**The share of Zr replaced by Ti needed for a given band gap of ZrHfS4 (P-3m1)**

This section finds the share of Zr replaced by Ti at which the band gap of ZrHfS4 (P-3m1) comes to 0.284 eV, within 0.030 eV, using calculations with PBE+D3(BJ) in GPAW. Calculations are available only at 0, 25, 50 and 75 %.

The first run, at 75 %, gives 0.209 eV. The search began at the end of the range of settings, where the result came out too low. This leaves settings on one side only. With 50 % the calculation gives 0.299 eV.

That is close enough to the target of 0.284 eV, and the search stops here. By interpolation between the runs, the setting for exactly 0.284 eV is about 54.2 %.